## Search over strain along [001] under uniaxial stress for a target density of Ti3MoN2 (Imm2)

At which strain along [001] under uniaxial stress does the density of Ti3MoN2 (Imm2) reach 6.006 g/cm³, within 0.008 g/cm³? Calculations with PBEsol in CP2K answer this. Runs are possible only at -1.5, 0, +1.5 and +3 %.

A first calculation at -1.5 % yields 6.104 g/cm³.

So far the value is too high. It is known that stretching a crystal usually lowers its density. This points to +1.5 % as the next setting. The result is 6.001 g/cm³.

This matches the target of 6.006 g/cm³ within the tolerance. The search stops here.